The aim is to find the pressure at which the density of B2PN (P3m1) reaches 3.06 g/cm³, within 0.01 g/cm³. Calculations with PBE+D3(BJ) in VASP 6.6.1 are used to answer this. Calculations are available only at 0, 2, 4 and 6 GPa, so the question can be answered only for these settings.

For the first run, at 2 GPa, the value obtained is 2.92 g/cm³. It is known that pressure raises the density. With the current value too low, the search therefore continues at 4 GPa, where the result is 2.99 g/cm³. According to a linear estimate from the last two runs, the target lies at about 6.0 GPa. A run at the nearest available setting, 6 GPa, gives 3.06 g/cm³. This lies within the tolerance, and the search ends.